Target longitudinal speed of sound within crystals of space group R3m

The task is to find, among 14 crystals of space group R3m, one whose longitudinal speed of sound is 5.259 km/s within 0.100 km/s. Calculations use PET-OMAD-S in UPET, one crystal at a time.

Earlier calculations give the following mean nearest-neighbour distance for the candidates.

| candidate | mean nearest-neighbour distance (Å) |
|---|---|
| Zr2Ta2SiC3 | 2.2869 |
| CsGeCl3 | 2.6823 |
| B5Sb2P3 | 2.0020 |
| Zn4HgTe5 | 2.6457 |
| Mg2Zn3SeS4 | 2.3548 |
| In2PN | 2.2666 |
| Zn2TeSe | 2.4889 |
| AlIn4P5 | 2.4868 |
| AgPtIr3 | 2.6984 |
| AlBAs2 | 2.1786 |
| InBSbN | 1.8811 |
| Cd2SnPb2Se5 | 2.9158 |
| MgCd3SeS3 | 2.4940 |
| In8As4PN3 | 2.3356 |

Earlier results show a pattern for crystals of space group R3m. Those with a larger mean nearest-neighbour distance mostly have a lower longitudinal speed of sound, which guides the next pick. The first candidate is Zn2TeSe. Its longitudinal speed of sound comes out at 3.954 km/s. That is too low, so a crystal with a smaller mean nearest-neighbour distance is next: AlBAs2, at 2.1786 Å. It gives 5.941 km/s. On a straight line through the last two points, the target lies near a mean nearest-neighbour distance of 2.2851 Å. Zr2Ta2SiC3 (2.2869 Å) is nearest and yields 5.797 km/s. Too high. Next comes Mg2Zn3SeS4, with a larger mean nearest-neighbour distance of 2.3548 Å, giving 5.203 km/s. That matches the target of 5.259 km/s, so this is the crystal sought. The search ends after four runs.